## The transverse speed of sound of crystals of four elements compared with a target value

Sought: a crystal among 9 crystals of four elements whose transverse speed of sound is 1.8 km/s, within 0.1 km/s. The transverse speed of sound is obtained with PET-OMat-S+D3(BJ) in UPET, for one candidate at a time. The candidates are listed below together with their known mean atomic mass.

\begin{tabular}{lr}
\hline
candidate & mean atomic mass (u) \\
\hline
ScAl2Ga2N5 (P-1) & 30.84 \\
Bi3SbTe5Se (Cm) & 146.57 \\
Ag2BiPS4 (C2/m) & 72.99 \\
MgCu2GeTe4 (I-42m) & 91.80 \\
MgZn2Cd2Te5 (R3m) & 101.79 \\
Cs5Sr2Bi2Sb (I4mm) & 137.95 \\
Sc2AlIn2N5 (Cm) & 41.66 \\
Cd3Hg3Te4S2 (Pm) & 126.13 \\
Cd4TeSeS2 (I-4) & 90.04 \\
\hline
\end{tabular}

Earlier results for crystals of four elements show that those with a higher mean atomic mass mostly have a lower transverse speed of sound. This was used to guide the choice of candidates.

For the first candidate, Cs5Sr2Bi2Sb, a value of 1.3 km/s is found. With the result too low, Cd3Hg3Te4S2 is taken next, as its mean atomic mass of 126.13 u is lower. It gives 1.4 km/s. The straight line through the two latest results indicates a mean atomic mass of about 78.85 u. Among those left, Ag2BiPS4, at 72.99 u, is nearest. It yields 1.9 km/s. The target of 1.8 km/s is matched within the tolerance by this crystal, and the search was closed after three runs.